Locating the pressure at which GaB2AsN2 (P3m1) reaches a set volume per atom

The question for GaB2AsN2 (P3m1) is which pressure gives a volume per atom of 10.070 Å³ within 0.030 Å³. Runs with PET-OMat-S in UPET 0.3.1 settle it. Runs are possible only at 0, 2.5, 5, 7.5 and 10 GPa, so the answer is limited to these settings.

A first run at 5 GPa yields 10.314 Å³. So far the result is too high. It is known that pressure lowers the volume per atom. This points to 7.5 GPa as the next setting, which yields 10.184 Å³. The straight line through the last two results meets the target at roughly 9.7 GPa. Running at the nearest setting, 10 GPa, gives 10.060 Å³. That meets the target of 10.070 Å³ within the tolerance. The search ends after three runs.